### Finding the biaxial strain in the (0001) plane that gives GaBPN (P-6m2) a chosen volume per atom

Using PBE+D3(BJ) in VASP, we look for the biaxial strain in the (0001) plane that brings the volume per atom of GaBPN (P-6m2) to 15.739 Å³, within 0.030 Å³. Only the settings -1, -0.5, 0, +0.5 and +1 % are available for runs.

Starting at −1 %, the result is 15.165 Å³.
The current value is too low. It is known that stretching a crystal usually gives it more volume, so 0 % is the sensible next step. The run at 0 % gives 15.450 Å³.
A linear estimate from the last two runs gives about +1.01 %. The nearest setting we can use is +1 %, and it yields 15.730 Å³.
That is close enough to the target of 15.739 Å³, and the search stops after three runs.